**A search among crystals of space group R-3m for a target maximum zone-centre phonon frequency without LO shift**

The question considered here is which of 12 crystals of space group R-3m reaches a maximum zone-centre phonon frequency without LO shift of 629 cm⁻¹ to within 20 cm⁻¹. Calculations in SevenNet with SevenNet-0 address it, candidate by candidate.

The bulk modulus of each candidate is known from earlier calculations and is listed in the following table.

```
candidate	bulk modulus (GPa)
Hf4NbC5	262.33
Mg6ZnS7	72.59
TlAgO2	82.32
In2PTe	45.63
Co2RhIr	248.60
Au2ClO3	65.13
TiMoN2	432.60
HfAlC2	218.24
Rb4AsF	18.01
ScAuO2	136.19
NaBiF4	46.13
ZrTaCN	272.67
```

Among crystals of space group R-3m, a higher bulk modulus has generally been found to accompany a higher maximum zone-centre phonon frequency without LO shift in earlier results. The selection of candidates is guided accordingly. The search begins with HfAlC2, for which the calculation gives 802 cm⁻¹. The result is above the target, which points to a crystal with a lower bulk modulus. For TlAgO2, with a bulk modulus of 82.32 GPa, the value obtained is 506 cm⁻¹. A linear estimate from the last two results puts the target near a bulk modulus of 138.80 GPa. The closest remaining candidate is ScAuO2 (136.19 GPa), which yields 641 cm⁻¹. As this value is within the tolerance of the target, the search is concluded, and this crystal is the one sought.